Selecting among crystals that contain selenium by density

Calculations with PBEsol in VASP 6.6.1 are used to search 13 crystals that contain selenium for one with a density of 8.251 g/cm³, within 0.200 g/cm³. Only one candidate is calculated at a time. The search is guided by the mean atomic mass, which is known for each candidate and given in the table below.

```
candidate	mean atomic mass (u)
Pb2TeSe (C2/m)	155.2
Ga3In5Se8 (C2)	88.4
Mg3Zn3Se2S4 (Cm)	46.3
Fe3Se4 (C2/m)	69.1
VSbSe2O2 (Cmmm)	60.4
GaTlTeSe (P4_2/mcm)	120.2
Pb5Te2Se2S (R3m)	148.1
ZnBeSe2 (I-42d)	58.1
ScAgSeS (Cc)	66.0
MnCdTeSe (Cm)	93.5
GaInSe3 (P6_3/mmc)	84.3
BaAg2Se2 (I4/mmm)	102.2
Mg4TeSeS2 (Pm)	46.0
```

Earlier results for crystals that contain selenium show that those with a higher mean atomic mass mostly have a higher density. This is used to guide the choice of the next candidate. The search is begun with Ga3In5Se8, for which 5.778 g/cm³ is obtained. The value lies below the target. A candidate with a higher mean atomic mass is therefore needed, and Pb5Te2Se2S, with 148.1 u, is calculated, giving 8.276 g/cm³. This crystal is therefore the one sought, and the search is ended.